Matching a set substitution energy within point defects in crystals that contain aluminium

Using r2SCAN in GPAW, the substitution energy is calculated candidate by candidate until one of the 11 point defects in crystals that contain aluminium comes within 0.100 eV of 1.517 eV. Earlier calculations give the change in volume per atom for every candidate, as listed here.

```json
[
  {"candidate": "Al5Ni2", "crystal structure": "P6_3/mmc", "defect": "Ag-doped, cell of 28 atoms", "change in volume (%)": 3.294},
  {"candidate": "GaAlAs2", "crystal structure": "P2/m", "defect": "Si-doped, cell of 32 atoms", "change in volume (%)": -0.251},
  {"candidate": "YAl2Ge2", "crystal structure": "P-3m1", "defect": "Si-doped, cell of 30 atoms", "change in volume (%)": -0.294},
  {"candidate": "AlGeP", "crystal structure": "P3m1", "defect": "Sn-doped, cell of 24 atoms", "change in volume (%)": 2.050},
  {"candidate": "NaAlTeS", "crystal structure": "Pmm2", "defect": "Sb-doped, cell of 32 atoms", "change in volume (%)": -0.086},
  {"candidate": "Li8AlGa3Rh4", "crystal structure": "P-43m", "defect": "Cd-doped, cell of 32 atoms", "change in volume (%)": 1.979},
  {"candidate": "CaAl2", "crystal structure": "cubic Laves", "defect": "Ga-doped, cell of 24 atoms", "change in volume (%)": -0.283},
  {"candidate": "Ti2NbAl9", "crystal structure": "C2/m", "defect": "Hg-doped, cell of 24 atoms", "change in volume (%)": 1.952},
  {"candidate": "CsAl3", "crystal structure": "I-4m2", "defect": "Cd-doped, cell of 24 atoms", "change in volume (%)": 0.947},
  {"candidate": "AlF3", "crystal structure": "R-3c", "defect": "Si-doped, cell of 32 atoms", "change in volume (%)": 1.630},
  {"candidate": "Al6As5P", "crystal structure": "Pm", "defect": "Mg-doped, cell of 24 atoms", "change in volume (%)": 1.431}
]
```

Earlier results for point defects in crystals that contain aluminium show that those with a larger change in volume per atom mostly have a higher substitution energy. This guides the choice of candidates. Starting with Si-doped GaAlAs2, the calculation gives 1.311 eV. With the result too low, Sb-doped NaAlTeS follows, having a larger change in volume per atom of −0.086 %. It gives 1.008 eV. The result for Sb-doped NaAlTeS moved away from the target, against the rule of thumb, so change in volume per atom is not all that counts. The search goes on. Since the value is below the target, a candidate with a larger change in volume per atom is chosen: Cd-doped CsAl3, at 0.947 %. Its result is 0.116 eV. Contrary to the rule of thumb, Cd-doped CsAl3 took the value further from the target. Clearly change in volume per atom does not decide everything, and the search continues. Since the value is below the target, a candidate with a larger change in volume per atom is chosen: Hg-doped Ti2NbAl9, at 1.952 %. Its result is 1.510 eV. Here the search is complete. This is the crystal that matches 1.517 eV.